For Li2Te (antifluorite), the strain along [111] under uniaxial stress is sought at which the volume per atom equals 22.486 Å³ within a tolerance of 0.030 Å³. The calculations use PBEsol in VASP. At settings other than -1.2, 0, +1.2 and +2.4 %, no runs could be done.

The calculation at 0 % serves as a starting point and gives 22.335 Å³. The current result is too low, and stretching a crystal usually gives it more volume. This fixes the side on which the next setting is chosen. At +2.4 % the calculation gives 22.676 Å³.

A straight line through the last two runs reaches the target at about +1.1 %. The nearest available setting is +1.2 %, which gives 22.504 Å³. The deviation from the target is now within the tolerance, and the search is concluded.